The strain normal to the plane of InCuW2O8 (C2/c) as a function of the biaxial strain in the (100) plane

We want to find the biaxial strain in the (100) plane at which the strain normal to the plane of InCuW2O8 (C2/c) reaches -1.7 %, within 0.3 %. To answer this, we run PET-OMAD-S calculations in UPET. Calculations can be run only at the settings -2.4, -1.2, +1.2 and +2.4 %.

The first run, at +2.4 %, gives -2.5 %. The result is too low. Physics helps with the next choice here: a crystal that is stretched in a plane usually gets thinner across it. Following this, we move to -1.2 %, which gives 1.3 %.

By a linear estimate through the last two runs, the target lies near +1.6 %. The run at +1.2 %, the nearest available setting, gives -1.2 %. Between +1.2 % and +2.4 % there is no further setting to try, and the target of -1.7 % sits between their results without either one being close enough. We therefore report +1.2 %, whose result of -1.2 % is the closer one. If the value changed linearly between the two, the target would be reached at about +1.7 %.